The question here is at which pressure the change in volume per atom of CoPbH3 (Cmcm) reaches -4.72 %, within 0.30 %. We answer it with rVV10 calculations in the unnamed plane-wave code. Calculations are possible at 1, 2, 3 and 4 GPa, and at no other settings.

We start at 3 GPa and get -6.75 %.

That is too low, and one run does not tell us which way to go, so we try 1 GPa next. It gives -2.74 %.

Drawing a straight line through the last two points puts the target near 2.0 GPa. We run at 2 GPa, the closest setting we can use, and get -4.90 %.

This is within the tolerance of the target, so the search stops here.